The transverse strain of GaAlP2 (P-4m2) is to reach 0.350 % within 0.030 %. The strain along [100] under uniaxial stress needed is found by calculations with PBE in VASP. Of all settings, only -1.5, -0.75, +0.75 and +1.5 % can be used for runs.

First run at +0.75 % gives −0.173 %. The result is too low, and a crystal that is stretched in one direction usually shrinks across it. The search therefore continues with −0.75 %, giving 0.174 %. A straight line through the last two runs reaches the target at about −1.51 %. The nearest available setting, −1.5 %, gives 0.346 %. This meets the target: 0.346 % at −1.5 %, reached in three runs.